At which biaxial strain in the (0001) plane does the volume per atom of ScInO3 (P6_3/mmc) come to 12.870 Å³, within 0.020 Å³? The following runs with PBEsol in GPAW settle this. Calculations are available only at the following settings: -1, -0.5, 0, +0.5 and +1 %.

We start at 0 % and obtain 12.709 Å³. So far the result is too low, and stretching a crystal usually gives it more volume. The search therefore moves to +0.5 %, on the side that corrects this, and obtains 12.788 Å³. The linear estimate from the last two runs is about +1.02 %, so the next run is at +1 %, the nearest available setting. It gives 12.867 Å³. Since this is close enough to 12.870 Å³, within the tolerance, no further runs are needed. The search took three runs in total.